Which of the 11 crystals that contain indium has a minimum direct gap of 1.656 eV, give or take 0.100 eV? I checked one candidate at a time with r2SCAN calculations in VASP. For each candidate, the volume per atom is known from previous calculations:

| candidate | structure | volume per atom (Å³) |
|---|---|---|
| Al2InSb3 | I-4m2 | 31.314 |
| InB4Sb4P | I-4 | 19.134 |
| ScInCdO4 | R3m | 13.852 |
| Y2GaInO6 | R3 | 12.836 |
| GaInN2 | Pmn2_1 | 13.396 |
| Al4Ga3InN8 | Cm | 11.385 |
| InSiCN | P3m1 | 12.614 |
| Al2GaInO6 | R3 | 9.782 |
| Al2InAs3 | I-4m2 | 24.585 |
| In6AsP5 | Cm | 26.161 |
| In3AsP2 | Imm2 | 26.617 |

For crystals that contain indium, previous results suggest that the volume per atom and the minimum direct gap mostly move in opposite directions. Candidates with a larger volume per atom should therefore have a smaller minimum direct gap, and I chose on that basis.

First up was InB4Sb4P, with a result of 1.374 eV.

That is too low, so the next candidate needed a smaller volume per atom: ScInCdO4, with 13.852 Å³. It gave 1.714 eV.

Since this is within the tolerance, this crystal is the answer, found after two runs.